Crystals that contain zinc: selection by mean nearest-neighbour distance

The 10 crystals that contain zinc considered here are calculated one at a time with r2SCAN in VASP, until one gives a mean nearest-neighbour distance of 2.658 Å within 0.030 Å. The candidates and their known mean atomic masses are listed here.

| candidate | structure | mean atomic mass (u) |
|---|---|---|
| ZnSnTeSe | P4/mmm | 98 |
| HfZn2 | cubic Laves | 103 |
| ZnPd | P4/mmm | 86 |
| ZnIn2O4 | Pnma | 51 |
| LaScZnO4 | I4mm | 45 |
| Zn3Te2Se | C222 | 88 |
| Zn2GaIn3O8 | R-3m | 48 |
| Zn3P2 | Pn-3m | 52 |
| Zn2P2O7 | C2/m | 28 |
| Zn2Pb2Se3S | Pm | 102 |

Within crystals that contain zinc, earlier work shows that a larger mean nearest-neighbour distance is mostly found together with a higher mean atomic mass, and candidates are chosen accordingly.

The first calculation, for Zn2GaIn3O8, yields 2.043 Å. The result falls short of the target. The next candidate is therefore ZnPd, whose mean atomic mass is higher at 86 u, and it yields 2.644 Å. This crystal meets the target within the tolerance and is the one sought, found after two runs.